## Adjusting biaxial strain in its plane to set the film height of CdSnTeSe (single layer)

This search determines the biaxial strain in its plane that brings the film height of CdSnTeSe (single layer) to 5.10 Å, within 0.01 Å. Calculations use r2SCAN and are performed in VASP 6.6.1. Runs are available only at the following settings: -1, 0, +1 and +2 %.

Starting at +2 %, the result is 4.96 Å. Run 1 was made at an extreme setting, and its result was too low. The search therefore continues on one side only, with 0 %. Result: 5.10 Å. The tolerance is met. No further runs are made.